Calculations with PBEsol in the unnamed plane-wave code were used to find the biaxial strain in the (0001) plane at which AlIn3As3N (P3m1) has a mean nearest-neighbour distance of 2.3981 Å, within 0.0010 Å. No runs can be made at settings other than -1.2, 0, +1.2 and +2.4 %.

The search was started at +1.2 %, where 2.4080 Å was obtained. Because the result so far was too high and stretching a crystal usually moves its atoms apart, −1.2 % was chosen next. It gave 2.3872 Å. By a linear estimate through the last two runs, about +0.1 % would be needed. At 0 %, the nearest setting available, 2.3977 Å was obtained. This lies within the tolerance, and the search was stopped after three runs.